Using VASP and r2SCAN, the mean nearest-neighbour distance of 12 crystals that contain arsenic is calculated one candidate at a time until a value of 2.14 Å within 0.01 Å is found. The table below lists the known mean atomic mass of each candidate.

```
candidate    structure  mean atomic mass (u)
Al3GaSb2As2       Amm2                 68.00
Ga4As3P          I-42m                 66.83
AlTlAsP            R3m                 84.31
AlIn4As5         I-4m2                 86.09
GaInSbAs            Cm                 95.31
In6AsPN4          P3m1                 70.90
AgAsSe2           R-3m                 85.18
Zn2Ge2As3P          C2                 66.47
GaAlAs2           P3m1                 61.64
ScB4As5            R3m                 46.28
AlIn3SbAs2P       Amm2                 84.25
Ga4Sb2AsP         P3m1                 78.54
```

The choice is guided by earlier results for crystals that contain arsenic, in which a higher mean atomic mass mostly came with a larger mean nearest-neighbour distance.

1. For AlIn3SbAs2P, the first candidate, a mean nearest-neighbour distance of 2.54 Å is obtained.
2. With the result too high, ScB4As5 is calculated next, as its mean atomic mass of 46.28 u is lower. The value obtained is 2.13 Å.

This crystal is therefore the one sought, and the search ends after two runs.